# The mean nearest-neighbour distance of Ba2HfTiO6 (P4mm) as a function of biaxial strain in the (001) plane: locating a target value

At what biaxial strain in the (001) plane does the mean nearest-neighbour distance of Ba2HfTiO6 (P4mm) reach 2.174 Å, to within 0.003 Å? We answer this with PET-OMat-S calculations in UPET 0.3.1. Calculations are available only at -3, -1.5, 0, +1.5 and +3 %, so the answer has to be one of these settings.

We begin at 0 % and obtain 2.160 Å. The value so far is too low. Since stretching a crystal usually moves its atoms apart, the next setting to try is +1.5 %, which gives 2.172 Å. Since this is within the tolerance of the target value, the search is complete after two runs.